### Finding among films that contain cobalt a crystal with a target density of states near the Fermi level

The exercise asked which of 17 films that contain cobalt had a density of states near the Fermi level of 1.295 states/eV per atom, within 0.030 states/eV per atom. The density of states near the Fermi level was calculated with PBEsol in VASP, one candidate at a time.

The table below lists the mean nearest-neighbour distance of each candidate, taken from earlier calculations.

| candidate | crystal structure | film | mean nearest-neighbour distance (Å) |
|---|---|---|---|
| CoNiSe4(110) | P2/m | 11.6 Å | 2.3393 |
| HfCo(110) | CsCl type | 8.8 Å | 2.5617 |
| CoNi3Si4(110) | Pmc2_1 | 8.5 Å | 2.2301 |
| Cr3Co5W2(110) | – | 9 Å, W at the surface | 2.4432 |
| TiCoSi(100) | Pnma | 9.1 Å | 2.3158 |
| CoAgIr(100) | Imm2 | 5.4 Å | 2.4631 |
| CoNi2Si6(100) | Immm | 5.7 Å | 2.2992 |
| CoCu(11-20) | R-3m | 4.9 Å | 2.3616 |
| CoPd(11-20) | R-3m | 9.2 Å | 2.4804 |
| CoAg(10-10) | R-3m | 4.6 Å | 2.4120 |
| AlCo2Ir(010) | Immm | 8.2 Å | 2.4474 |
| CoSi2(311) | fluorite | 6.4 Å | 2.2778 |
| FeCo2Pd2(100) | C2/m | 10.9 Å | 2.4555 |
| MnAl2Co(110) | P4/mmm | 5.9 Å | 2.4379 |
| Co4SiGe(010) | P2_1/m | 5.6 Å | 2.3333 |
| AlCo2Si2(11-20) | P-3m1 | 3.9 Å | 2.3040 |
| Co2NiPd(110) | Pmmm | 8.3 Å | 2.4085 |

Among films that contain cobalt, earlier results showed that the density of states near the Fermi level was mostly higher where the mean nearest-neighbour distance was larger. The search followed this trend.

For the first candidate, CoNi2Si6(100), the calculation gave 0.569 states/eV per atom. Since the value was below the target, the search moved to a larger mean nearest-neighbour distance with CoPd(11-20), at 2.4804 Å, which gave 1.275 states/eV per atom. The value was close enough to 1.295 states/eV per atom, and the search stopped with this crystal.